The question addressed here is which of 10 crystals that contain gallium has a band gap of 1.483 eV, within 0.070 eV. The band gap is calculated for one candidate at a time with r2SCAN+D3(BJ) in GPAW.

Previous calculations have established the mean nearest-neighbour distance of each candidate, and these values are summarized in the table.

| candidate | mean nearest-neighbour distance (Å) |
|---|---|
| Ga2HgS4 (I-4) | 2.33 |
| GaInS2 (P-6m2) | 2.43 |
| Ga8TeSe6S (Cm) | 2.44 |
| Ga4Te3Se (P3m1) | 2.52 |
| GaTe (zinc blende) | 2.81 |
| NbGaSe2S2 (Pm) | 2.39 |
| Al2GaAs2P (I-4m2) | 2.41 |
| GaTe (Cm) | 2.54 |
| GaInBiAs (Pmm2) | 2.61 |
| GaAs (rock salt) | 2.65 |

Among crystals that contain gallium, previous calculations indicate that a larger mean nearest-neighbour distance generally accompanies a smaller band gap. The search is directed accordingly.

For GaInBiAs, the first candidate, the band gap is found to be 0.000 eV. This result is too low, so a crystal with a smaller mean nearest-neighbour distance is taken next: Ga2HgS4, whose mean nearest-neighbour distance is 2.33 Å. It gives 2.140 eV. According to a straight line through the two most recent results, the target corresponds to a mean nearest-neighbour distance of about 2.42 Å. The candidate closest to this value is Al2GaAs2P, with 2.41 Å, and it produces 1.738 eV. A linear estimate based on the last two calculations gives a mean nearest-neighbour distance of approximately 2.46 Å. The search continues with Ga8TeSe6S, whose mean nearest-neighbour distance of 2.44 Å is the nearest available, and obtains 1.282 eV. A linear estimate from the last two results puts the target near a mean nearest-neighbour distance of 2.43 Å. Of the candidates still available, GaInS2, at 2.43 Å, is closest, and its calculation yields 1.526 eV. The value lies within the tolerance of the target, and the crystal sought has been identified after five runs.